La2ScAlO6 (R-3): density against strain along [0001] under uniaxial stress

The target is a density of 6.346 g/cm³ for La2ScAlO6 (R-3), within 0.008 g/cm³. The setting to vary is the strain along [0001] under uniaxial stress. Each run uses PBEsol in Quantum ESPRESSO 7.5. We can run the calculation at -4.5, -3, -1.5 and 0 % only.

At 0 %, the first run gives 6.247 g/cm³.

The current value is too low. Physics tells us that stretching a crystal usually lowers its density. This points to -1.5 %, which gives 6.298 g/cm³.

A linear estimate from the last two runs gives about -2.9 %. The closest setting we can use is -3 %. The result is 6.350 g/cm³.

This is within the tolerance. The search ends.